I need the strain along [100] under uniaxial stress at which Zr4TaC5 (I4/mmm) has a uniaxial stress of −3.8 GPa, with a tolerance of 0.5 GPa. To find it I ran SevenNet-0 calculations in SevenNet 0.13.0 at several settings. Only the following settings can be run: -1.6, -0.8, +0.8 and +1.6 %.

Starting point: −1.6 %, with a result of −5.4 GPa. The value so far is too low. Since more stretching needs more tensile stress, I moved to −0.8 %, which gave −2.7 GPa. The search ends without a match. Between the neighbouring settings −1.6 % and −0.8 % the result crosses −3.8 GPa, but neither run is within tolerance. I record −0.8 % as the closest, with −2.7 GPa, and estimate by straight-line interpolation that −3.8 GPa would be reached at about −1.13 %.